Task: find which of 12 crystals of space group P-62m that contain nitrogen has a band gap of 2.32 eV within 0.10 eV, calculating the band gap with LDA in CP2K for one candidate at a time. Each candidate's volume per atom, taken from earlier calculations, is listed below.

```
candidate,volume per atom (Å³)
InBN2,11.93
AlB5N6,9.27
B6PN5,9.80
BSbN2,11.81
ScBN2,10.12
AlBN2,10.64
GaB5N6,9.43
AlGa2B3P3N3,14.45
InB5N6,9.78
ScB5N6,9.13
Al2GaB3P3N3,14.26
B6SbN5,10.51
```

Among crystals of space group P-62m that contain nitrogen, a larger volume per atom has mostly gone with a smaller band gap in earlier results, and the choice follows this.

First: B6PN5, giving 0.95 eV.

Below the target, so a smaller volume per atom is needed: ScB5N6, at 9.13 Å³, gives 2.28 eV.

So this crystal is the one sought.